Take 12 elemental crystals. We look for a maximum zone-centre phonon frequency without LO shift of 183 cm⁻¹, with a tolerance of 10 cm⁻¹. We calculate one crystal after another with rev-vdW-DF2 in CP2K 2026.2. The table below lists the mean nearest-neighbour distance for each candidate. These values come from earlier calculations.

```
candidate,mean nearest-neighbour distance (Å)
Zr (P6/mmm),2.986
Ge (P6_3/mmc),2.501
Ti (P6/mmm),2.688
Si (diamond),2.363
C (Fmmm),1.424
Ru (hcp),2.650
Sn (diamond),2.892
Al (hcp),2.837
Ge (diamond),2.501
Ta (P6/mmm),2.717
Os (hcp),2.679
Re (hcp),2.742
```

We can lean on earlier results for elemental crystals. In those, the maximum zone-centre phonon frequency without LO shift is mostly lower where the mean nearest-neighbour distance is larger. So we pick candidates with that in mind.

Take Ge (P6_3/mmc) first. It gives 270 cm⁻¹.

Too high. We move to Ru, whose mean nearest-neighbour distance is larger at 2.650 Å. That gives 261 cm⁻¹.

That is too high. So we want a crystal whose mean nearest-neighbour distance is larger. We take Re, with a mean nearest-neighbour distance of 2.742 Å. It gives 113 cm⁻¹.

The result is too low, so the next mean nearest-neighbour distance should be smaller. Os has 2.679 Å. It gives 222 cm⁻¹.

Above target. We go to Ta, with its larger mean nearest-neighbour distance of 2.717 Å, and get 150 cm⁻¹.

The value is below the target. Next comes a crystal with a smaller mean nearest-neighbour distance: Ti (P6/mmm), at 2.688 Å. Its result is 214 cm⁻¹.

Start with the rule that guided the search. Combined with our results, it says the mean nearest-neighbour distance should lie between 2.688 Å and 2.717 Å. Then compare that with the candidates still untried. There is no overlap. The nearest we came was 214 cm⁻¹, for Ti (P6/mmm). So we stop here without finding the crystal we wanted.